Using MACE 0.3.16 and MACE-MPA-0+D3(BJ), we sought the biaxial strain in the (0001) plane at which the volume per atom of HgO (P3_221) comes to 17.00 Å³, with a tolerance of 0.03 Å³. No setting other than -1.5, -0.75, 0, +0.75 and +1.5 % can be run.

The first run, at 0 %, gives 16.84 Å³. The current value is too low. Stretching a crystal usually gives it more volume, so +0.75 % is the next choice, and it gives 16.99 Å³. After two runs, +0.75 % gives 16.99 Å³, which meets the target.